The question is at which biaxial strain in the (0001) plane the density of Li3In2 (R-3m) reaches 4.29 g/cm³, within 0.01 g/cm³. Calculations with PET-OMat-S in UPET answer it. Values can be obtained at -1, -0.5, 0, +0.5 and +1 %, but not in between.

Starting at 0 %, the value is 4.37 g/cm³.

So far the value is too high. It is known that stretching a crystal usually lowers its density. The search therefore moves to +1 %, which gives 4.29 g/cm³.

The result is close enough to the target. The search took two runs.